The target is a Fermi velocity of 7.88 ×10⁵ m/s for GaSe (NiAs type), within 0.01 ×10⁵ m/s. The setting to vary is biaxial strain in the (11-20) plane. Each run uses rev-vdW-DF2 in CP2K. The settings at which a calculation may be performed are restricted to 0, +1, +2 and +3 %.

The first result is 7.98 ×10⁵ m/s. It comes from the run at 0 %.

The first run used a setting at one end of the range. Its result was too high. Only settings on one side remain. The next run uses +1 %. It gives 7.97 ×10⁵ m/s.

Progress, but not enough. The next run goes further, to +2 %. The result is 7.94 ×10⁵ m/s.

The value moved toward the target. It did not reach it. A run at +3 %, further in the same direction, gives 7.87 ×10⁵ m/s.

The target is 7.88 ×10⁵ m/s, and this is within the tolerance. We stop here.

For exactly 7.88 ×10⁵ m/s, interpolation between the runs gives about +2.86 %.